At what thickness of a film with (10-10) faces does the surface energy of InP (wurtzite) come to 0.669 J/m², within 0.006 J/m²? The runs below, done with LDA in the unnamed plane-wave code, answer this. I should say that runs are possible at 3.6, 7.1, 10.7 and 14.2 Å and at nothing in between.

The first run was at 10.7 Å, with a result of 0.686 J/m². This is above the target, but a single run doesn't show which way to move. A second run at 3.6 Å gave 0.578 J/m². The target lies between the results at 3.6 Å and 10.7 Å, so the next run was at 7.1 Å, in between. It gave 0.671 J/m². That meets the target within the tolerance, so there was no need to go further. In all, the search used three runs.